The aim is to find the share of Ti replaced by Nb at which Ti3TaAl8 (Cm) has a lattice parameter a of 7.8376 Å (within 0.0020 Å), using PBEsol calculations carried out with VASP. Runs are restricted to 0, 33.3, 66.7 and 100 %.

At 33.3 %, the initial value is 7.8140 Å. This is below the target, and since a single run does not show which direction to take, a second run follows at 0 %, giving 7.7936 Å. Joining the last two runs by a straight line gives an estimate of about 72 %, and the closest setting that can be used, 66.7 %, gives 7.8159 Å. Moving in the same direction but further, to 100 %, yields 7.8366 Å. Since this is within the tolerance, no further runs are needed, and the search is complete after four runs.